At which pressure does the lattice parameter b of Hf3GeO8 (Cmmm) come to 9.905 Å, within 0.007 Å? This is determined from r2SCAN calculations carried out in VASP. The set of settings at which runs are possible is limited to 0, 3, 6, 9 and 12 GPa.

Starting at 3 GPa, the calculation returns 9.919 Å.

The current value is too high. It is known that pressure usually shortens the lattice parameters. The search therefore moves to 6 GPa, which yields 9.884 Å.

The target, 9.905 Å, lies between the results for 3 GPa and 6 GPa, which are neighbouring settings, but neither result is within the tolerance. The closest is 3 GPa, with 9.919 Å. A linear interpolation between the two results reaches the target at about 4.2 GPa.